## Screening sheets that contain tungsten for a target ionisation energy

Using VASP with PBEsol, I went through 13 sheets that contain tungsten one at a time to find one with an ionisation energy of 5.49 eV, within 0.04 eV. Here is the mean nearest-neighbour distance for each candidate, taken from earlier calculations.

```
candidate,mean nearest-neighbour distance (Å)
W2MoTe6,2.708
WGeTe3,2.560
NbReWS6,2.392
W2MoS6,2.396
W2MoO6,2.029
W2MoSe6,2.521
W3Se2S4,2.425
WMo2Se2S4,2.417
W2MoTe2Se2S2,2.488
W3Te2S4,2.469
Cu2WS4,2.250
WTeS,2.514
WMoSe2S2,2.436
```

Guide for the choice: in earlier results for sheets that contain tungsten, those with a larger mean nearest-neighbour distance mostly have a lower ionisation energy.

Starting with W2MoO6, the calculated ionisation energy is 6.48 eV. The result is above the target, so the next candidate should have a larger mean nearest-neighbour distance. NbReWS6 has 2.392 Å and comes out at 5.75 eV. A straight line through the last two results puts the target at a mean nearest-neighbour distance of about 2.521 Å. Among the remaining candidates, W2MoSe6 comes nearest, at 2.521 Å. It gives 5.21 eV. The last two results, joined by a straight line, point to a mean nearest-neighbour distance of about 2.454 Å. Among the candidates left, W3Te2S4 is nearest, with 2.469 Å, and gives 5.08 eV. With W3Te2S4, the result moved off target despite its mean nearest-neighbour distance. The search goes on. We are below the target. Next is W2MoS6, with a smaller mean nearest-neighbour distance of 2.396 Å. Its result is 5.78 eV. A linear estimate from the two most recent results suggests a mean nearest-neighbour distance of approximately 2.426 Å. The nearest remaining candidate is W3Se2S4, with 2.425 Å, which yields 5.48 eV. That matches the target of 5.49 eV, and the search is done after six runs.